## Setting the lattice parameter a of TaNbP2 (Imm2) by share of P replaced by N

For TaNbP2 (Imm2), the share of P replaced by N is varied until the lattice parameter a lies within 0.030 Å of 4.071 Å. The lattice parameter a at each setting is calculated with PBEsol in VASP. Runs are available only at 0, 25, 50, 75 and 100 %.

We begin at 25 % and obtain 4.555 Å. Since the result lies above the target and the direction of change is not yet known, a second run follows at 75 %: 4.236 Å.

The step helped but did not suffice. At 100 %, further along, the result is 4.084 Å. The result matches the target of 4.071 Å within the tolerance, so the search stops after three runs.